Adjusting the pressure to bring SmHfSi (I4/mmm) to a target lattice parameter c

The task is to find the pressure for which the lattice parameter c of SmHfSi (I4/mmm) equals 15.454 Å, allowing 0.010 Å. Runs are done with MACE-MPA-0 in MACE. Calculations are limited to the settings 0, 2, 3 and 4 GPa.

Starting at 3 GPa gives 15.519 Å.
4 GPa next, because the value is too high and pressure usually shortens the lattice parameters. Result: 15.461 Å.
Inside the tolerance, so search finished. Total: two runs.